One candidate at a time, PBEsol calculations in the unnamed code are used to find which of 12 crystals that contain copper reaches an elastic constant C11 of 76.5 GPa, to within 9.0 GPa.

For reference, the volume per atom of each candidate, known from previous calculations, is tabulated here.

```
candidate,structure,volume per atom (Å³)
CoCuSn4,P4/mmm,20.25
FeCu3Se4,P-43m,20.00
Ti2AlCu,P4mm,14.85
TiCuAgRu,I-4m2,13.95
Zn2CuAg,P4/mmm,13.72
LiTaCu2Se4,P-42m,24.15
Al4CuIr5,P4/mmm,13.22
CoCu3,Cu3Au type,11.12
TiAlCuW,F-43m,14.42
Al3CuRu2,P4/mmm,13.12
LaCuO2,P6_3/mmc,17.68
CdCuAgSiS4,I-4,20.00
```

Previous results show that, for crystals that contain copper, the volumes per atom and elastic constants C11 mostly move in opposite directions: a larger volume per atom goes with a lower elastic constant C11. The choice was made accordingly. The first candidate is Al4CuIr5. Its elastic constant C11 comes out as 402.1 GPa. To bring the value down, LiTaCu2Se4 is calculated (volume per atom 24.15 Å³, larger): 73.4 GPa. With this result the search ends, since this crystal is the one being looked for.